This section follows a search for the share of Ba replaced by Pb that brings the density of BaTiO3 (R3m) to 6.406 g/cm³, with a tolerance of 0.100 g/cm³, based on PBE runs in the unnamed plane-wave code. Runs are available at 0, 33.3, 66.7 and 100 % and at no other settings, which means the setting in question can only be one of these.

The search begins at 66.7 %, where the result is 7.113 g/cm³.

Since the value is too high and one run cannot indicate the direction, a second calculation is carried out at 33.3 %, with a result of 6.449 g/cm³. That is close enough to 6.406 g/cm³ to fall within the tolerance, and no further runs were needed.